**Screening of crystals that contain nickel by maximum zone-centre phonon frequency without LO shift**

Among 9 crystals that contain nickel, the one with a maximum zone-centre phonon frequency without LO shift of 332 cm⁻¹, within 3 cm⁻¹, is sought. The maximum zone-centre phonon frequency without LO shift is calculated with LDA in VASP 6.6.1 for one candidate at a time. The mean nearest-neighbour distance of each candidate, known from earlier calculations, is listed below.

```
candidate   structure  mean nearest-neighbour distance (Å)
NiCu           P4/mmm                                 2.44
MnNi           P4/mmm                                 2.45
Ni3Ge      Cu3Au type                                 2.47
NiIr3          P4/mmm                                 2.59
NiSi2        fluorite                                 2.32
CoNiSn2        P4/mmm                                 2.67
AlNi2W        Heusler                                 2.51
Cs2TlNiF6       Fm-3m                                 2.19
NiMo3           Pm-3n                                 2.47
```

In earlier results for crystals that contain nickel, the maximum zone-centre phonon frequency without LO shift is mostly lower when the mean nearest-neighbour distance is larger. The selection of candidates is based on this.

The first candidate is Cs2TlNiF6, for which a maximum zone-centre phonon frequency without LO shift of 462 cm⁻¹ is obtained. The last result exceeds the target. A candidate with a larger mean nearest-neighbour distance is therefore calculated: NiCu (2.44 Å), which yields 300 cm⁻¹. The last result falls short of the target. A candidate with a smaller mean nearest-neighbour distance is therefore calculated: NiSi2 (2.32 Å), which yields 334 cm⁻¹. This crystal is therefore accepted as the one looked for, and the search is concluded.